Calculations with HSE06@PBE in GPAW 26.7.0 are used to find the biaxial strain in the (111) plane at which the band gap of SiPbO3 (cubic perovskite) equals 2.20 eV within 0.03 eV. Geometries come from a prior relaxation with PBE. Runs are restricted to -1.6, -0.8, 0, +0.8 and +1.6 %, and the search is confined to these settings.

First, 0 %: the run gives 2.45 eV.
The value is too high. One run gives no direction, so the next run is at -1.6 %, giving 2.70 eV.
By a straight line through the last two runs, the target lies at about +1.60 %. Taking the nearest setting, +1.6 %, the result is 2.19 eV.
This is within the tolerance. The search is complete after three runs.

All runs are collected in the following table in the order they were carried out.

| strain (%) | band gap (eV) |
|---|---|
| 0 | 2.45 |
| -1.6 | 2.70 |
| 1.6 | 2.19 |